We looked among 15 crystals of space group P-4m2 that contain carbon for one whose minimum optical phonon frequency came to 80 cm⁻¹, within 5 cm⁻¹, calculating one candidate after another with PBEsol in VASP 6.6.1.

For each candidate, the mean nearest-neighbour distance was known from previous calculations. These values are collected in the following table.

<table>
<tr><th>candidate</th><th>mean nearest-neighbour distance (Å)</th></tr>
<tr><td>SiGe2C</td><td>2.141</td></tr>
<tr><td>ZrSiC2</td><td>1.995</td></tr>
<tr><td>NbSnC2</td><td>2.112</td></tr>
<tr><td>MoSiC2</td><td>1.935</td></tr>
<tr><td>Al2TeC</td><td>2.180</td></tr>
<tr><td>ScZnAlC2</td><td>2.201</td></tr>
<tr><td>TaSnC2</td><td>2.111</td></tr>
<tr><td>TaNbC2</td><td>2.076</td></tr>
<tr><td>SiSn2C</td><td>2.336</td></tr>
<tr><td>ZrSnC2</td><td>2.186</td></tr>
<tr><td>HfSiC2</td><td>1.990</td></tr>
<tr><td>TiVC2</td><td>1.956</td></tr>
<tr><td>Si7C</td><td>2.211</td></tr>
<tr><td>TiSi3C4</td><td>1.907</td></tr>
<tr><td>SiSnC2</td><td>1.982</td></tr>
</table>

Among crystals of space group P-4m2 that contain carbon, a larger mean nearest-neighbour distance had mostly gone together with a lower minimum optical phonon frequency in earlier results. The search made use of this.

The search began with HfSiC2, which gave 211 cm⁻¹.

With the result too high, the next pick was SiSn2C, whose mean nearest-neighbour distance was larger at 2.336 Å. It gave 83 cm⁻¹.

This crystal met the target, and the search ended there.